We ask at which strain along [110] under uniaxial stress the density of Hf5CN4 (I4/mmm) reaches 13.47 g/cm³ within 0.02 g/cm³, and answer this with PBE calculations in VASP 6.6.1. We compute this quantity only at -4.5, -3, -1.5 and 0 %.

A first calculation at −3 % gives 13.76 g/cm³.

So far the value is too high. The known trend that stretching a crystal usually lowers its density points toward 0 %, and the run there produces 13.47 g/cm³. This result lies within the tolerance, and the search ends.